# Finding the biaxial strain in the (11-20) plane that gives GaAlP2 (R3m) a chosen minimum direct gap

I tried to determine the biaxial strain in the (11-20) plane at which GaAlP2 (R3m) reaches a minimum direct gap of 1.747 eV, allowing a deviation of 0.020 eV. All runs were done with PBE in VASP. Only 0, +1, +2 and +3 % could be used as settings in my runs.

The first calculation was at +2 %, and the result was 1.585 eV. The value was below the target, but with only one run I did not know in which direction to change the setting. I therefore tried 0 % next and got 1.856 eV. Using the last two runs for a linear estimate, I expected the target at roughly +0.8 %. At +1 %, the closest setting I had, the result was 1.745 eV. The result is within the tolerance, which ended the search after three runs.